### Uniaxial stress of BeCdHgTe3 (P3m1) as a function of strain along [1-100] under uniaxial stress

Which strain along [1-100] under uniaxial stress brings the uniaxial stress of BeCdHgTe3 (P3m1) to 0.30 GPa? We accept results within 0.06 GPa. Each run is done with GPAW 26.7.0 at the PBE level. Runs are only possible at -1.5, -0.75, +0.75 and +1.5 %.

At -0.75 %, the first calculation gives -0.30 GPa. The last result is too low. The relevant physics is that more stretching needs more tensile stress. +0.75 % lies on the side this suggests. Its result is 0.30 GPa. That is close enough to 0.30 GPa. We stop after two runs.